Setting the density of Hf3NbO8 (I-42m) through the strain along [001] under uniaxial stress

At which strain along [001] under uniaxial stress does the density of Hf3NbO8 (I-42m) come to 9.37 g/cm³, within 0.01 g/cm³? I answered this with calculations using MACE-MPA-0 in MACE 0.3.16. Only -1.5, -1, -0.5 and 0 % can be used as settings.

I started at 0 %, which gives 9.34 g/cm³. I found the value to be too low. As stretching a crystal usually lowers its density, the next setting to try was -1 %, and it gave 9.40 g/cm³. Drawing a straight line through the two most recent results puts the target at roughly -0.50 %. The nearest setting I can use is -0.5 %. It gives 9.37 g/cm³. This is within the tolerance of the target, so I stopped the search here.